The question is at which strain along [001] under uniaxial stress the band gap of AlGa3P4 (Pmm2) reaches 1.56 eV, within 0.01 eV. Calculations with PBE in VASP answer it. Runs are available only at the following settings: -3, -2, -1 and 0 %.

The first run, at 0 %, gives 1.62 eV. The first setting tried was the outermost one available. The value it produced was too high. Only one direction is left open. The next run uses −2 % and returns 1.44 eV.

A straight line through the last two runs reaches the target at about −0.7 %. The nearest available setting is −1 %. It gives 1.56 eV. The result matches the target of 1.56 eV within the tolerance. The search stops after three runs.